### Screening sheets that contain zinc for a given ionisation energy

Among 10 sheets that contain zinc, which reaches an ionisation energy of 7.806 eV to within 0.070 eV? Calculations with SIESTA at the LDA level, one crystal at a time, decide it. The mean nearest-neighbour distance of each candidate is known from earlier calculations and listed below.

| candidate | form | mean nearest-neighbour distance (Å) |
|---|---|---|
| Zn3CdCl8 | 2 layers | 2.4609 |
| Zn3SiPb2Cl18 | single layer | 2.3826 |
| ZnSiCl6 | single layer | 2.2522 |
| Zn3CdBr8 | single layer | 2.6008 |
| ZnPbCl6 | single layer | 2.4536 |
| ZnSnBr6 | single layer | 2.5929 |
| ZnGeBr6 | single layer | 2.5115 |
| Zn3Si2PbCl18 | single layer | 2.3167 |
| Ta2ZnS4 | single layer | 2.4617 |
| Zn3NiBr8 | single layer | 2.5248 |

The choice is guided by earlier results for sheets that contain zinc: where the mean nearest-neighbour distance is larger, the ionisation energy is mostly lower.

First up is ZnGeBr6: 6.907 eV. Below the target, hence Zn3SiPb2Cl18 next, whose mean nearest-neighbour distance of 2.3826 Å is smaller. Result: 7.784 eV. That matches 7.806 eV within tolerance, and this crystal is the one looked for, found after two runs.